Selecting from crystals that contain arsenic by minimum direct gap

Which of 10 crystals that contain arsenic has a minimum direct gap of 1.739 eV, within 0.070 eV? The minimum direct gap is calculated with G0W0@PBE in VASP, one candidate at a time. All crystal structures had first been relaxed with r2SCAN.

The candidates and their known mean atomic masses:

```
candidate      structure  mean atomic mass (u)
AlIn2As2P           Imm2                    73
Ga2AsP                Cm                    61
GaAlAs2              R3m                    62
Al3InAs4           P-43m                    62
Al2Ga2SbAs3           Pm                    67
AlGa2InAs4            Cm                    73
Bi3AsSe3             R3m                   134
BAs          zinc blende                    43
Al2SbAs              R3m                    63
Li2ScAsS4           C2/m                    33
```

Earlier results for crystals that contain arsenic show that those with a higher mean atomic mass mostly have a smaller minimum direct gap. This guides the choice here.

The search starts with Al2Ga2SbAs3, which gives 1.323 eV. Too low. Next comes GaAlAs2, with a lower mean atomic mass of 62 u, giving 1.737 eV. This is the crystal the search was for, and no further candidate is checked.